We want the biaxial strain in the (11-20) plane at which the mean nearest-neighbour distance of Si2GeSn (P3m1) comes to 2.513 Å, give or take 0.001 Å, and we are finding it with GFN1-xTB in tblite. Runs are only possible at 0, +0.8, +1.6 and +2.4 %.

First up is the run at +2.4 %, which gives 2.518 Å. So far the result is too high. Since stretching a crystal usually moves its atoms apart, we moved to +1.6 % next, and that gave 2.512 Å.

This meets the target of 2.513 Å within the tolerance, and the search is finished. If we interpolate between the runs, a value of exactly 2.513 Å corresponds to about +1.733 %.